We searched for the pressure that brought the volume per atom of MoC (WC type) to 10.056 Å³, within 0.010 Å³, using PBEsol calculations in ABINIT. Calculations were possible only at 0, 2.5, 5 and 10 GPa, so the search was restricted to these settings.

The search began with a run at 0 GPa and a result of 10.183 Å³.

The result was too high, and it is known that pressure lowers the volume per atom. The search therefore moved to 2.5 GPa, which gave 10.115 Å³.

The last two runs, joined by a straight line, pointed to about 4.7 GPa. The next run was therefore made at 5 GPa, the nearest available setting, and gave 10.050 Å³.

This met the requirement, and no further runs were made.